# A screen of crystals of three elements by effective electron mass

The search covers 14 crystals of three elements, looking for an effective electron mass of 0.468 mₑ with a tolerance of 0.020 mₑ. Each candidate is calculated separately with LDA in Quantum ESPRESSO. The table below lists the band gap of every candidate, taken from earlier calculations.

| candidate | structure | band gap (eV) |
|---|---|---|
| RbLiSe | P4/nmm | 2.419 |
| Al3Ga2Sb5 | R3m | 0.511 |
| Li2TeO3 | Cc | 2.637 |
| SrSnO2 | P4mm | 1.073 |
| CdZnS2 | P-4m2 | 1.327 |
| ScInO3 | P3m1 | 2.409 |
| Sc2ZnO4 | spinel | 3.011 |
| InBO3 | R-3c | 3.155 |
| HfPbO3 | cubic perovskite | 2.394 |
| KMgSb | P4/nmm | 1.277 |
| NbFeSb | half-Heusler | 0.512 |
| Si2CO6 | C2 | 6.288 |
| Sr3SnTe4 | Pm-3m | 0.598 |
| CaMg2Sb2 | P-3m1 | 0.639 |

The choice is guided by earlier results for crystals of three elements: in these, a larger band gap mostly comes with a larger effective electron mass.

1. RbLiSe comes first and gives 0.247 mₑ.
2. The value is too low, which points to a larger band gap. The next candidate, InBO3 at 3.155 eV, gives 0.470 mₑ.

The search therefore ends here, with this crystal as the one sought.